The question is which of 9 crystals that contain sulfur reaches an effective electron mass of 0.66 mₑ within 0.02 mₑ. Each candidate gets its own r2SCAN+rVV10 calculation in VASP. Before these calculations I relaxed the structures with HSE06+D3.

From earlier calculations I already have the band gap for every candidate, listed below.

| candidate | band gap (eV) |
|---|---|
| P2Te2S (R-3m) | 0.4 |
| MoS2 (R3m) | 1.1 |
| H3C4S2NO (P-1) | 1.4 |
| SnS2 (P2_1/c) | 2.4 |
| As2Te2S (R-3m) | 0.7 |
| WS2 (P6_3/mmc) | 1.2 |
| SiS2 (P2_1/c) | 3.6 |
| Sb2S3 (Pnma) | 1.5 |
| CS14 (R-3m) | 2.8 |

The choice is guided by earlier results for crystals that contain sulfur, where a larger band gap has mostly come with a larger effective electron mass.

1. The first run, on P2Te2S, gives 0.10 mₑ.
2. The result is too low. Next is SnS2, whose band gap is larger at 2.4 eV, and it gives 0.35 mₑ.
3. That is too low, so I take a crystal with a larger band gap: SiS2, with 3.6 eV. It gives 0.65 mₑ.

This is the crystal I was looking for.